Adjusting biaxial strain in the (0001) plane to reach a specified density in GaMo2C (P6_3/mmc)

The aim is to find the biaxial strain in the (0001) plane at which GaMo2C (P6_3/mmc) has a density of 8.887 g/cm³, within 0.020 g/cm³. Each run is a PET-OMAD-S calculation in UPET. Only the settings -2.4, -1.2, 0, +1.2 and +2.4 % are available for runs.

The first run, at 0 %, gives 8.728 g/cm³.

The result so far is too low, and stretching a crystal usually lowers its density. This points to -2.4 %. Result: 8.891 g/cm³. The target of 8.887 g/cm³ is reached at -2.4 %, with 8.891 g/cm³, after two runs.